**Finding the biaxial strain in its plane that gives MoSe2 (single layer) a wanted maximum zone-centre phonon frequency without LO shift**

Question: what biaxial strain in its plane gives MoSe2 (single layer) a maximum zone-centre phonon frequency without LO shift of 348.69 cm⁻¹, within 0.90 cm⁻¹? Runs at several settings with PBE in CP2K answer it. Possible runs are restricted to the settings -3, -1.5, 0, +1.5 and +3 %.

Starting at 0 %, the value comes out as 341.02 cm⁻¹. This is too low, and one run does not show which way to go, so a second run is made at −1.5 %. It gives 345.05 cm⁻¹.

The linear estimate from the last two runs is about −2.9 %. The nearest setting that can be used is −3 %. It gives 348.32 cm⁻¹. Since this lies within the tolerance, the setting is accepted and the search ends.

The runs made so far are gathered in the following table, in order.

| strain (%) | max. phonon at Γ, no LO shift (cm⁻¹) |
|---|---|
| 0 | 341.02 |
| −1.5 | 345.05 |
| −3 | 348.32 |